**Screening crystals of space group P4/mmm that contain nickel for one particular density**

The task is to find, among 11 crystals of space group P4/mmm that contain nickel, one with a density of 8.370 g/cm³, give or take 0.200 g/cm³. Each candidate is calculated in turn with PET-OMat-S in UPET.

The mean atomic mass of each candidate is known in advance, as the table shows:

```json
[
  {"candidate": "NbInNi2", "mean atomic mass (u)": 81},
  {"candidate": "Al3Ni5Ge2", "mean atomic mass (u)": 52},
  {"candidate": "Co4Ni5Mo3", "mean atomic mass (u)": 68},
  {"candidate": "MnIn2Ni", "mean atomic mass (u)": 86},
  {"candidate": "Fe3Ni2", "mean atomic mass (u)": 57},
  {"candidate": "Ti4CoNiRh2", "mean atomic mass (u)": 64},
  {"candidate": "Fe5Co3Ni2", "mean atomic mass (u)": 57},
  {"candidate": "SrNiCO2", "mean atomic mass (u)": 38},
  {"candidate": "Mn5Ni2Pt3", "mean atomic mass (u)": 98},
  {"candidate": "Al4Ni3Cu", "mean atomic mass (u)": 43},
  {"candidate": "Al4CoNi2Rh", "mean atomic mass (u)": 48}
]
```

The choice of candidates draws on a trend seen in crystals of space group P4/mmm that contain nickel. There, a higher mean atomic mass mostly goes with a higher density.

The search opens with NbInNi2. Its density is 8.732 g/cm³. This is above the target. A candidate with a lower mean atomic mass should help, and Co4Ni5Mo3 has one, at 68 u. Its result is 9.638 g/cm³. The result for Co4Ni5Mo3 moved away from the target, against the rule of thumb. So the mean atomic mass is not all that counts. The search goes on. Being too high, this points towards a lower mean atomic mass. The candidate Fe3Ni2, with a mean atomic mass of 57 u, gives 8.360 g/cm³. It lies within the tolerance, so this is the crystal that was sought. The search took three runs.